We look for a crystal with a mean nearest-neighbour distance of 2.377 Å, within 0.030 Å, among 10 crystals of space group I4/mmm. Each candidate is calculated separately with r2SCAN+rVV10, using the unnamed code. The following table lists the candidates together with their known mean atomic mass.

```
candidate	mean atomic mass (u)
SrMnBi2	140.1
TaNi2Si2	70.9
ZrNi2Si2	53.0
YC2	37.6
NbNi2Si2	53.3
NbF4	33.8
HfNi2Si2	70.4
WSi2	80.0
AlCuPd2	75.8
AlCuPt2	120.2
```

Earlier results for crystals of space group I4/mmm show that those with a higher mean atomic mass mostly have a larger mean nearest-neighbour distance. This trend guides the choice of the next candidate.

The first calculation, for YC2, yields a mean nearest-neighbour distance of 1.676 Å. As the result falls short of the target, we turn to a crystal with a higher mean atomic mass, namely WSi2 (80.0 u), which yields 2.587 Å. A straight line through the last two results puts the target at a mean atomic mass of about 70.2 u. Of the candidates left, HfNi2Si2 (70.4 u) comes nearest, and it gave 2.366 Å. The result falls within the tolerance, so this crystal is the one sought, found after three runs.